Target: mean nearest-neighbour distance of 2.518 Å, tolerance 0.009 Å, among 13 crystals that contain ruthenium. Mean nearest-neighbour distance is computed per candidate, using PW91 in VASP 6.6.1. Mean atomic mass is already known for all candidates:

| candidate | mean atomic mass (u) |
|---|---|
| Al2CuRu3 (P-3m1) | 70 |
| Al4NiRhRu2 (R-3m) | 59 |
| RuSi (CsCl type) | 65 |
| TaRu3W4 (P4/mmm) | 152 |
| BaRuO3 (cubic perovskite) | 57 |
| IrRuGe (P6_3/mmc) | 122 |
| RuMo (WC type) | 99 |
| RuMo (P4/mmm) | 99 |
| Al4CuRu (P4/nmm) | 45 |
| Ru2W (I4/mmm) | 129 |
| ZrRuSi2 (Pmc2_1) | 62 |
| FeRu (CsCl type) | 78 |
| AlRu (CsCl type) | 64 |

For crystals that contain ruthenium, a higher mean atomic mass has mostly gone with a larger mean nearest-neighbour distance in earlier results. That trend steers the selection.

The first crystal calculated is RuMo (P4/mmm), with a mean nearest-neighbour distance of 2.751 Å. Result too high. Next candidate Al4CuRu, mean atomic mass 45 u, lower than before. Result 2.523 Å. The result is close enough to 2.518 Å, so this crystal is the one. Search finished.